Search over biaxial strain in the (001) plane for a target volume per atom of Zr2Ti3N5 (I4/mmm)

For Zr2Ti3N5 (I4/mmm), the question was at which biaxial strain in the (001) plane its volume per atom would equal 11.033 Å³, within 0.020 Å³. It was answered with RPBE calculations run in VASP. Only -1.5, -0.75, 0, +0.75 and +1.5 % were available as settings for the runs.

The search began at 0 %, which gave 10.959 Å³. The last value was too low. The next setting, +0.75 %, was taken from the side indicated by the fact that stretching a crystal usually gives it more volume, and the run gave 11.082 Å³. Between the adjacent settings 0 % and +0.75 %, the result passed through 11.033 Å³ without either value landing within the tolerance. The recorded best was +0.75 %, with 11.082 Å³. On a straight line between the two results, the target would be reached at about +0.45 %.